A Young's modulus of 107.57 GPa, within 3.00 GPa, was sought among 9 crystals that contain fluorine by calculating one candidate at a time with PBE in the unnamed code. Earlier calculations have provided the volume per atom for each candidate. These values are given below.

```
candidate     structure  volume per atom (Å³)
Ba2Cd2BiAsF2       P4mm                25.808
Pb2BrClF2          P4mm                22.442
Ca3PbF8          P4/mmm                14.930
NiF2             rutile                11.495
Cs4PtIrF12        P-3m1                20.364
MnPtF6              R-3                14.555
GeSn3F8              C2                19.662
NiSnPF           P4/mmm                17.427
ZrZnF6            Fm-3m                16.925
```

Earlier results for crystals that contain fluorine show that those with a larger volume per atom mostly have a lower Young's modulus. This relation was used to guide the choice of candidates. A value of 50.99 GPa was obtained for the first candidate, Ba2Cd2BiAsF2. A crystal with a smaller volume per atom was needed after this low value, and NiSnPF, at 17.427 Å³, was calculated, giving 70.91 GPa. As the value fell short of the target, NiF2, whose volume per atom is smaller at 11.495 Å³, was calculated next and gave 108.25 GPa. This crystal is thus the one that was looked for, and no further candidates were calculated.